Screening crystals of space group R3m by density

Which of 12 crystals of space group R3m has a density of 10.50 g/cm³, within 0.20 g/cm³? We calculate the density one candidate at a time with PBE in VASP.

The table below lists the known mean atomic mass of each candidate.

| candidate | mean atomic mass (u) |
|---|---|
| ZnCuIN | 67 |
| InAg2BiSb2 | 131 |
| CsRbICl | 95 |
| Al2CoAg | 55 |
| Nb3V3Ru2 | 79 |
| Cd3Pt2Sn | 141 |
| AlInB2P4 | 36 |
| WSiC2 | 59 |
| V3CrO6 | 30 |
| Mg2Cd3SeS4 | 59 |
| LiZrS2 | 41 |
| AlBP2 | 25 |

Earlier results for crystals of space group R3m show that those with a higher mean atomic mass mostly have a higher density. We use this to guide the choice.

First we compute V3CrO6 and find a density of 2.66 g/cm³.

The result falls short of the target. Next comes Cd3Pt2Sn, whose mean atomic mass is higher at 141 u, and it yields 10.45 g/cm³.

That matches the target 10.50 g/cm³ within the tolerance, and the search stops at this crystal after two runs.